This section finds, by PBE calculations in VASP 6.6.1, the biaxial strain in the (0001) plane at which the mean nearest-neighbour distance of Ni2Ge (P6_3/mmc) comes within 0.002 Å of 2.421 Å. Calculations are available only at -2, -1, 0, +1 and +2 %.

The first run, at -1 %, gives 2.392 Å. It is known that stretching a crystal usually moves its atoms apart. As the value so far is too low, the search continued with 0 %. The result was 2.401 Å.

By a linear estimate from the two latest runs, the target lies at about +2.2 %. The run is made at +2 %, the nearest possible setting, and gives 2.421 Å. This is within the tolerance of the target, and the search ends.